At which strain along [11-20] under uniaxial stress does BN (P6_3/mmc) attain a maximum zone-centre phonon frequency without LO shift of 1245.0 cm⁻¹ within 2.0 cm⁻¹? I address this question with GFN1-xTB in tblite. Only the settings -0.8, 0, +0.8 and +1.6 % could be computed, so the answer has to be chosen from among them.

My first run, at 0 %, gives 1254.7 cm⁻¹. The value so far exceeds the target. To find the right direction, I make a second run at +0.8 % and find 1244.6 cm⁻¹. This is close enough to 1245.0 cm⁻¹ to meet the tolerance, and I stopped there.